The question here is at which pressure the band gap of Si3Ge3N8 (Pm) reaches 3.53 eV, within 0.01 eV. I answered it with PBEsol calculations in VASP 6.6.1. Keep in mind that we can run it at 0, 2, 4 and 6 GPa, and at no other setting.

Starting at 0 GPa, the result was 3.25 eV.

Next comes 4 GPa, with a result of 3.44 eV. The reason for this choice is that the first run, at an end of the available settings, gave a value that was too low, which leaves only one side open.

Going by a straight line through the last two points, the target should be reached near 5.9 GPa. The nearest available setting, 6 GPa, gave 3.53 eV.

That meets the target within the tolerance, so there was no need to go further. In all, the search used three runs.